For Zr3Hf2N5 (R-3m), we look for the strain along [1-100] under uniaxial stress that gives a mean nearest-neighbour distance of 2.2468 Å within 0.0002 Å. The mean nearest-neighbour distance is calculated with PET-OMAD-S, using UPET. Only the following settings can be used in a run: -2.4, -1.2, 0, +1.2 and +2.4 %.

Run 1 is at 0 % and gives 2.2464 Å. At this point the result is too low. It is known that stretching a crystal usually moves its atoms apart. Applying this, the next setting is +2.4 %, and the run gives 2.2478 Å. The linear estimate from the last two runs is about +0.7 %. At +1.2 %, the nearest available setting, the result is 2.2469 Å. This result is within the tolerance, and the search ends after three runs.

Here are all the runs from the steps above, in the order in which they were made.

```
strain (%)  mean nearest-neighbour distance (Å)
0                                        2.2464
2.4                                      2.2478
1.2                                      2.2469
```